## Tuning the band gap of Sn2SeS3 (Cm) by number of layers

We run the unnamed code with r2SCAN+D3(BJ)-ATM at several values of the number of layers until the band gap of Sn2SeS3 (Cm) lies within 0.020 eV of 1.072 eV. We restrict the calculations to the settings 1, 2, 3 and 4 layers, since the setup admits no others.

We start at 2 layers and obtain 1.353 eV. We are above the target and do not yet know the direction, so we probe 4 layers. The result is 1.067 eV. With this result inside the tolerance around the target of 1.072 eV, the search concludes after two runs.